We look for the biaxial strain in the (001) plane that brings the density of CdF2 (fluorite) to 6.15 g/cm³ within 0.01 g/cm³, using MS2 in VASP. Runs are possible at 0, +0.8, +1.6 and +2.4 %, and at no other setting.

The first run, at 0 %, gives 6.32 g/cm³. We know that stretching a crystal usually lowers its density. With the current value too high, this points to +1.6 %, which yields 6.19 g/cm³. The linear estimate from the last two runs points to about +2.09 %. We run at +2.4 %, the closest available setting, and obtain 6.13 g/cm³. The target 6.15 g/cm³ lies between the results for +1.6 % and +2.4 %, which are neighbouring settings, but neither result falls within the tolerance. The closest is +2.4 %, with 6.13 g/cm³. A straight line between the two results reaches the target at about +2.13 %.